The task is to find which of 13 crystals that contain oxygen has a minimum direct gap of 3.058 eV, within 0.100 eV. We shall calculate the minimum direct gap with PBEsol+D3(BJ) in GPAW, taking one candidate after another. These calculations start from crystal structures that had been relaxed with another method, namely r2SCAN.

The mean atomic mass is already known for all the candidates. It is listed below.

| candidate | mean atomic mass (u) |
|---|---|
| Ga2O3 (R-3c) | 37.5 |
| ZnIn2SnO6 (R3) | 51.0 |
| Si2GeSnO8 (P3) | 31.3 |
| ZnGe2O3 (C2/m) | 43.1 |
| ZnO2 (Pa-3) | 32.5 |
| ZnCdSn2O6 (R3) | 51.1 |
| SnSiO4 (P-42_1m) | 35.1 |
| CaCdSi2O6 (C2/c) | 30.5 |
| SrSnO3 (P6_3mc) | 50.9 |
| BaGaBO4 (Pnma) | 40.3 |
| Ga2In2GeO8 (C2/m) | 43.8 |
| Mg2GePbO4 (Cm) | 49.1 |
| CsCdAs3O6 (R3) | 51.5 |

In earlier results for crystals that contain oxygen, the mean atomic mass and the minimum direct gap mostly move in opposite directions, with a higher mean atomic mass going with a smaller minimum direct gap. This tells us which candidate to pick.

The first candidate is ZnO2. Its minimum direct gap comes out as 2.339 eV. Since the value is too low, we look for a lower mean atomic mass. CaCdSi2O6 has 30.5 u, and its result is 3.829 eV. Using a linear estimate from the last two results, the target should lie at a mean atomic mass of about 31.5 u. The nearest candidate left is Si2GeSnO8, at 31.3 u, which gives 3.032 eV. This is close enough, so this crystal is our answer after three runs.